For GaN (wurtzite), we are looking for the strain along [0001] under uniaxial stress that gives a uniaxial stress of 4.5 GPa within 0.5 GPa. Each run is a PBEsol calculation in VASP. For now, the set of settings we can run is limited to -1.6, -0.8, +0.8 and +1.6 %.

Starting from +1.6 %, we get 5.5 GPa.

Our current value is too high, and more stretching needs more tensile stress. That tells us which side to search, so the next setting was -0.8 %, giving -2.8 GPa.

The target sits between the values at -0.8 % and +1.6 %. A run at +0.8 %, between those two, gives 2.8 GPa.

Settings +0.8 % and +1.6 % are neighbours, and the target of 4.5 GPa lies between their results, but neither result is within the tolerance. The closest is +1.6 %, with 5.5 GPa. A straight line between the two results reaches 4.5 GPa at about +1.30 %.

The runs above are summed up in the table that follows, in the order we ran them.

| strain (%) | uniaxial stress (GPa) |
|---|---|
| 1.6 | 5.5 |
| -0.8 | -2.8 |
| 0.8 | 2.8 |